Calculations with PBEsol, run in VASP, can tell us at which biaxial strain in the (11-20) plane the strain normal to the plane of SiC (P6_3mc) comes to -0.471 %, within a tolerance of 0.060 %. The calculations can only be carried out at a fixed set of settings, namely -1.6, -0.8, +0.8 and +1.6 %.

We begin at -1.6 %, which gives 0.618 %. With the current result too high, physics offers a clear hint: a crystal that is stretched in a plane usually gets thinner across it. Following that hint, the search moves to -0.8 %, which gives 0.291 %. A linear estimate from the last two runs puts the target near +1.06 %. The nearest setting we can use is +0.8 %, and it yields -0.259 %. If the result changed in a straight line, the target would lie at about +1.42 %. The run at +1.6 %, the nearest available setting, gives -0.489 %. The value now falls within the accepted range around the target, so the search is complete after four runs.